This section determines the pressure at which AgCl (rock salt) attains a density of 6.636 g/cm³, with a tolerance of 0.020 g/cm³. All runs use LDA in VASP 6.6.1. The available runs are limited to 0, 2, 4 and 6 GPa.

We begin at 0 GPa. The result is 6.189 g/cm³. The value so far is too low. It is known that pressure raises the density. The next setting is therefore 4 GPa, on the side this points to. It gives 6.509 g/cm³. By a linear estimate, the target lies at about 5.6 GPa. The closest setting we can use is 6 GPa, which gives 6.648 g/cm³. With this result the target is met within the tolerance. In total the search took three runs.